The aim was to identify, among 16 crystals that contain bismuth, a crystal whose minimum direct gap is 0.9 eV to within 0.1 eV, with each candidate calculated in turn by r2SCAN in the unnamed code. The following table collects the formation energies of the candidates, which are known from earlier calculations.

```
candidate,structure,formation energy (eV/atom)
TiPbBi2O6,Pmm2,-1.750
Bi4S3O3,P2/m,-0.585
NaBiS2,Fdd2,-0.881
NaBiS2,P-6m2,-0.527
TlBiTe2,R-3m,-0.356
NaBiS2,I4_1/amd,-0.872
RbBiF6,R-3,-2.399
AlBiO3,R3c,-2.264
ScAlGaBiO6,R3,-2.540
NaBiO3,R-3c,-1.224
NaBiO2,C2/c,-1.477
AlBiO3,R32,-2.013
KTi2BiO6,Fm-3m,-2.560
CuBiS2,Pnma,-0.379
Cs2BiSbTe4,C2/m,-0.675
ScBiO4,I-4,-1.740
```

In earlier results for crystals that contain bismuth, crystals with a higher formation energy mostly had a smaller minimum direct gap, which guides the selection here.

A first calculation for NaBiS2 (P-6m2) gives 2.1 eV.

As the result is too high, TlBiTe2 was taken next because of its higher formation energy, -0.356 eV/atom, and it gives 0.7 eV.

On a linear estimate from the two most recent results, the target corresponds to a formation energy near -0.380 eV/atom. The closest remaining candidate is CuBiS2, at -0.379 eV/atom. Its result is 0.9 eV.

This matches the target of 0.9 eV within the tolerance, so this crystal is the one in question.